We look among 10 films that contain zinc for one with an ionisation energy of 5.3 eV, to within 0.1 eV. Each candidate is calculated separately with LDA in GPAW.

From earlier calculations, the band gap of each candidate is already known:

```
candidate,crystal structure,film,band gap (eV)
ZnO(100),P4_2/mnm,8.3 Å,1.138
ZnGeN2(100),Pna2_1,10.8 Å,1.105
BaZn2As2(010),Pnma,6.3 Å,0.509
Zn2SeS(11-20),P3m1,7.7 Å,2.331
Zn5Be15Se2S18(11-20),–,"9 Å, Se at the surface",2.324
MgZn2S3(010),Cm,11.5 Å,2.550
Zn4SeS3(11-20),P3m1,3.8 Å,2.977
ZnCdPF(11-20),P-6m2,6.1 Å,0.947
ZnS(10-10),wurtzite,16.2 Å,2.227
MgZnF4(100),Cmmm,12.9 Å,4.467
```

Earlier results for films that contain zinc show that those with a larger band gap mostly have a higher ionisation energy. We use this to guide the choice of the next candidate.

Run 1: MgZn2S3(010), giving 6.1 eV.

Too high. We move to a crystal with a smaller band gap, namely ZnS(10-10) (2.227 eV), which gives 6.1 eV.

To bring the value down toward the target, we try a smaller band gap. ZnO(100), at 1.138 eV, gives 5.9 eV.

Since the value is too high, the next choice is BaZn2As2(010), whose band gap of 0.509 eV is smaller. It yields 4.2 eV.

The last two results, joined by a straight line, indicate a band gap of about 0.916 eV. The next candidate is therefore ZnCdPF(11-20), whose band gap of 0.947 eV is closest, and the calculation gives 5.7 eV.

Result of the search: no match. The values computed so far, read against the search rule, place the required band gap between 0.509 eV and 0.947 eV. None of the candidates we have not yet tried lies in that range. The value for ZnCdPF(11-20), 5.7 eV, was the closest.